At which number of layers does the minimum direct gap of PbBr2 (Cmce) come to 3.240 eV, to within 0.030 eV? Calculations with r2SCAN in VASP 6.6.1 are used to answer this. All structures used here were previously relaxed with rev-vdW-DF2. Calculations are available only at the following settings: 1, 2, 3 and 4 layers.

Starting at 4 layers, the value obtained is 3.064 eV. At the extreme setting used first, the value was too low. This leaves only the settings on one side to be tried. The run at 3 layers gives 3.115 eV. Although the last step brought the value closer to the target, it was insufficient, and a run at 2 layers, further along, follows. It yields 3.238 eV. The result is within the tolerance, so no further run is needed. In total, three runs were made.